Which of 14 sheets that contain bromine has an electron affinity of 4.05 eV, within 0.09 eV? Each candidate is calculated in turn. The calculations use PBE+D3(BJ) in VASP. The band gap of every candidate is known from earlier calculations. It is listed below.

<table>
<tr><th>candidate</th><th>form</th><th>band gap (eV)</th></tr>
<tr><td>Sn2BrN</td><td>2 layers</td><td>0.38</td></tr>
<tr><td>CuTeBr</td><td>2 layers</td><td>0.93</td></tr>
<tr><td>MgBr2</td><td>2 layers</td><td>4.69</td></tr>
<tr><td>AuBr</td><td>single layer</td><td>1.95</td></tr>
<tr><td>LiBiBr2Cl2</td><td>3 layers</td><td>2.66</td></tr>
<tr><td>LiInI2Br2</td><td>single layer</td><td>1.72</td></tr>
<tr><td>GaCuBr4</td><td>2 layers</td><td>0.35</td></tr>
<tr><td>Nb3Br8</td><td>2 layers</td><td>0.23</td></tr>
<tr><td>NbInP2Br2</td><td>single layer</td><td>0.42</td></tr>
<tr><td>SbBr3</td><td>single layer</td><td>2.47</td></tr>
<tr><td>InBr3</td><td>single layer</td><td>2.93</td></tr>
<tr><td>CaHBr</td><td>3 layers</td><td>4.09</td></tr>
<tr><td>YBr3</td><td>3 layers</td><td>3.75</td></tr>
<tr><td>NbSe2Br2</td><td>single layer</td><td>1.07</td></tr>
</table>

The candidates are sheets that contain bromine. For such sheets that contain bromine, earlier results link a larger band gap with a smaller electron affinity in most cases. The choice relies on this link.

1. First candidate: CaHBr. The calculation gives 2.74 eV.
2. The result is too low. Next comes LiInI2Br2, with a smaller band gap of 1.72 eV. Its value is 4.96 eV.
3. A straight line through the last two results puts the target at a band gap of about 2.69 eV. Of the remaining candidates, LiBiBr2Cl2 comes nearest, at 2.66 eV. It gives 4.11 eV.

The match is found. The search ends here, after three runs.